At which pressure does the band gap of BaSn2PbO6 (Pmm2) reach 1.808 eV, within 0.060 eV? We answer this with PBE calculations in VASP 6.6.1. Runs are only possible at the following settings: 0, 4, 8 and 16 GPa.

A first calculation at 0 GPa yields 0.610 eV. With the first run already at an end of the range and its value too low, there was just one direction left to go. Moving that way to 4 GPa gave 0.946 eV. A linear estimate from the last two results puts the target near 14.3 GPa. We therefore run at 16 GPa, the closest available setting, and obtain 1.823 eV. With the result inside the tolerance around the target of 1.808 eV, the search is complete.